## Choosing among crystals of space group R-3c by band gap

The task is to find, among 12 crystals of space group R-3c, one with a band gap of 1.566 eV within 0.100 eV. Candidates are calculated one after another using PBEsol+D3(BJ) in GPAW 26.7.0. The geometries come from an earlier relaxation with PBEsol.

The mean atomic mass needs no calculation, as it is known for all candidates. It is shown in the table below.

| candidate | mean atomic mass (u) |
|---|---|
| AlGaO3 | 28.94 |
| Ga2S3 | 47.13 |
| CdCO3 | 34.48 |
| Ga2Se3 | 75.27 |
| AlGaSe3 | 66.72 |
| AlGaS3 | 38.58 |
| NaNO3 | 17.00 |
| Al2O3 | 20.39 |
| In2O3 | 55.53 |
| Cs6Br4O | 103.01 |
| AgNO3 | 33.97 |
| LiNO3 | 13.79 |

Earlier results for crystals of space group R-3c show that those with a higher mean atomic mass mostly have a smaller band gap, and we use this to guide the choice.

We start with Ga2Se3. Its band gap is calculated to be 0.000 eV. To bring the value up, we pick a crystal with a lower mean atomic mass: Ga2S3, at 47.13 u. This gives 0.588 eV. The value lies below the target, and the next choice is therefore AgNO3, with a lower mean atomic mass of 33.97 u. Its result is 1.512 eV. That is within the tolerance, so the search ends here after three runs.